## Strain along [100] under uniaxial stress required for a target mean nearest-neighbour distance in Sr2TiTaO6 (P4/mmm)

The question was at which strain along [100] under uniaxial stress the mean nearest-neighbour distance of Sr2TiTaO6 (P4/mmm) reached 2.1148 Å, within 0.0010 Å. It was answered with WC calculations in SIESTA 5.4.2. Runs were available for -3, -1.5, 0, +1.5 and +3 %, and only for these.

At 0 %, the starting point, the result was 2.1281 Å. It is known that stretching a crystal usually moves its atoms apart. With the value too high, -3 % was chosen next and gave 2.1019 Å. The straight line through the last two points crossed the target at about -1.5 %. At -1.5 %, the nearest setting, the result was 2.1149 Å. The result lay within the tolerance of the target, so no further runs were made.

The following table records every run in the order it was made.

| strain (%) | mean nearest-neighbour distance (Å) |
|---|---|
| 0 | 2.1281 |
| -3 | 2.1019 |
| -1.5 | 2.1149 |